**The biaxial strain in the (111) plane required for a target birefringence in SiC (zinc blende)**

At which biaxial strain in the (111) plane does SiC (zinc blende) attain a birefringence of -0.0375, to within 0.0030? This was determined from PBEsol calculations performed with Quantum ESPRESSO 7.5. Calculations are available only at the following settings: -1, 0, +1 and +2 %.

The search started at 0 % with a result of 0.0000.

The result is too high. Because one run does not reveal the trend, a further calculation at +2 % was carried out, giving -0.0360. This agrees with the target of -0.0375 within the tolerance, and the search ends after two runs.